Target band gap of GaInSeS (P-6m2) and the corresponding strain along [1-100] under uniaxial stress

The question is at which strain along [1-100] under uniaxial stress the band gap of GaInSeS (P-6m2) comes to 0.658 eV, within 0.009 eV. It was answered by calculations with PBE+D3 using GPAW. Only the values -3, -2, -1 and 0 % can be sampled in the calculations.

The first run, at -1 %, gave 0.601 eV. As the value was too low and the direction of change was not yet known, a second run was made at -2 %. It gave 0.662 eV. This result is within the tolerance, so the search was concluded. Interpolation between the runs places exactly 0.658 eV at about -1.93 %.